## Search over biaxial strain in the (0001) plane for the target mean nearest-neighbour distance of Si7Ge (R3)

At which biaxial strain in the (0001) plane does the mean nearest-neighbour distance of Si7Ge (R3) come to 2.3382 Å, within 0.0006 Å? Calculations with r2SCAN in the unnamed plane-wave code answer this. Runs are available only at the following settings: 0, +0.8, +1.6 and +2.4 %.

At +0.8 %, the first result is 2.3346 Å.

Stretching a crystal usually moves its atoms apart. With the value too low, this points to +2.4 % as the next setting. Result: 2.3426 Å.

The last two runs, joined by a straight line, give an estimate of about +1.52 %. The next run is at +1.6 %, the nearest setting available, and gives 2.3384 Å.

This meets the target. Final setting: +1.6 %. Final value: 2.3384 Å. Runs used: three runs.